## Identification of a crystal with a given density among crystals of space group F222

The search concerned 8 crystals of space group F222. A density of 5.44 g/cm³, with a tolerance of 0.10 g/cm³, was to be found, and the candidates were calculated one at a time at the PET-OMat-S level with UPET 0.3.1. The mean atomic mass, already known for each candidate, is listed in the following table.

| candidate | mean atomic mass (u) |
|---|---|
| TiVSi4 | 35.2 |
| Hf3Co4Ni2Si6 | 70.5 |
| TiTaAl4 | 56.1 |
| HfNiSi2Ge2 | 73.1 |
| ZrNiSi2Ge2 | 58.6 |
| TiMoSi4 | 42.7 |
| NbWSi4 | 64.8 |
| NbMoSi2Ge2 | 65.0 |

For crystals of space group F222, it was found earlier that the density is mostly higher where the mean atomic mass is higher. This trend is used in selecting candidates.

1. The first candidate was NbWSi4, for which a density of 7.56 g/cm³ was obtained.
2. A result above the target was obtained, so TiMoSi4 was selected, having a lower mean atomic mass of 42.7 u. The calculation gave 5.13 g/cm³.
3. Since the last result was too low, a candidate with a higher mean atomic mass was taken. For TiTaAl4 (56.1 u), 5.61 g/cm³ was obtained.

The search was ended without a match. From the results obtained so far and the rule by which the search was guided, the mean atomic mass of the wanted crystal is expected to lie between 42.7 u and 56.1 u, but none of the untried candidates falls in that interval. The closest result was obtained for TiTaAl4, with 5.61 g/cm³.